To find the biaxial strain in the (001) plane that brings the mean nearest-neighbour distance of NiPdGe2 (P2_1/m) to 2.3599 Å (tolerance 0.0010 Å), we ran a series of LDA calculations in VASP. Only the settings -3, -1.5, 0, +1.5 and +3 % are accessible in the present set of runs.

At +1.5 %, the initial calculation yields 2.3758 Å. At this stage the result was too high. It is known that stretching a crystal usually moves its atoms apart, so 0 % was chosen next, giving 2.3677 Å. At -1.5 %, the setting closest to the linear estimate of -1.4 %, the result is 2.3605 Å. The result agrees with the target of 2.3599 Å within the tolerance, so the search stopped here.